This search looked for the pressure that gave HfC (rock salt) a shortest interatomic distance of 2.230 Å, within 0.006 Å. The shortest interatomic distance was calculated with PBE, using the unnamed code. For this question, the available settings were -2, -1, 0, 1.8, 4.2, 9, 30 and 45 GPa, and each run used one of these values.

A first run was made at 0 GPa. It gave 2.326 Å. At this point the value was too high. From physics, pressure usually brings the atoms closer together. Following this, 30 GPa was run next and gave 2.246 Å. The last step had not gone far enough, although the direction was correct. The next run, at 45 GPa, gave 2.216 Å. The search stopped with no setting inside the tolerance. Between the neighbouring settings 30 GPa and 45 GPa the result passed 2.230 Å, but neither point was near enough. The closest was 45 GPa, which gave 2.216 Å. Drawing a straight line between the two results gave roughly 38.0 GPa for the target.